Goal: find, among 13 crystals of space group C2/c that contain oxygen, one with a minimum direct gap of 5.84 eV (±0.20 eV). Each candidate is calculated in turn with HSE06@PBE in GPAW 26.7.0. Relaxation was done separately, with PBE.

Candidates and their known mean atomic mass:

\begin{tabular}{lr}
\hline
candidate & mean atomic mass (u) \\
\hline
Cs4SnO4 & 79.37 \\
NaMgBO3 & 17.68 \\
Ta2O5 & 63.13 \\
ZnP2O6 & 24.81 \\
SiO2 & 20.03 \\
Zn3As2O8 & 36.46 \\
Si2SnO6 & 30.10 \\
KBiO2 & 70.02 \\
CsBiO2 & 93.47 \\
TaNbH2O6 & 37.19 \\
GeSnO3 & 47.87 \\
RbBiO2 & 81.61 \\
Li2CO3 & 12.31 \\
\hline
\end{tabular}

For crystals of space group C2/c that contain oxygen, previous calculations show mean atomic mass and minimum direct gap mostly moving in opposite directions: a higher mean atomic mass, a smaller minimum direct gap. The choice follows from that. KBiO2 goes first and gives a minimum direct gap of 2.89 eV. Fell short. Next, SiO2, whose mean atomic mass is lower at 20.03 u, gives 7.42 eV. A straight line through the last two results puts the target at a mean atomic mass of about 37.47 u. Closest among those left is TaNbH2O6 (37.19 u), which gives 5.80 eV. It matches 5.84 eV, which ends the search after three runs.